Which of the crystals of space group I-4m2 that contain nitrogen has the wanted shear modulus

I search 14 crystals of space group I-4m2 that contain nitrogen for a shear modulus of 53 GPa, within 5 GPa. Each candidate gets its own PET-OMAD-S calculation in UPET 0.3.1.

The table below lists the formation energy of each candidate from earlier calculations.

```
candidate	formation energy (eV/atom)
Hf4CN2	-1.45
GaIn4As4N	-0.08
AlGa2As2N	-0.21
TiMoN	-0.98
Al2GaAsN2	-0.59
Al2InAs2N	-0.35
Al3PN2	-0.96
Ga3BiN2	-0.16
B7PN6	-1.04
ZrHfCN	-1.54
AlIn2As2N	-0.09
YGa2N3	-0.80
YAl2In2N5	-0.80
Al2InN3	-0.94
```

Earlier results for crystals of space group I-4m2 that contain nitrogen show that those with a higher formation energy mostly have a lower shear modulus, and I use that to guide the choice.

For AlGa2As2N, the first candidate, the shear modulus comes out at 42 GPa. The result falls short, so a crystal with a lower formation energy comes next. For Al2InAs2N (-0.35 eV/atom) I get 34 GPa. The value for Al2InAs2N moves away from the target, which shows that the formation energy is not the whole story. Since the result lies below the target, I pick Al2GaAsN2, whose formation energy is lower at -0.59 eV/atom. It gives 54 GPa. This meets the target 53 GPa within the tolerance, and the search ends with this crystal.